The question is which biaxial strain in the (0001) plane brings the volume per atom of Mo2Se3S (P3m1) to 20.071 Å³, within 0.050 Å³. It is answered by rev-vdW-DF2 calculations carried out with VASP. Runs are available at 0, +1, +2 and +3 % and at no intermediate or further settings.

The first run, at 0 %, gives 19.796 Å³. It is known that stretching a crystal usually gives it more volume. With the current value too low, this points to +1 % as the next setting. The run gave 20.096 Å³.

Since this is close enough to 20.071 Å³, the search is complete. The interpolated setting that gives exactly 20.071 Å³ is about +0.92 %.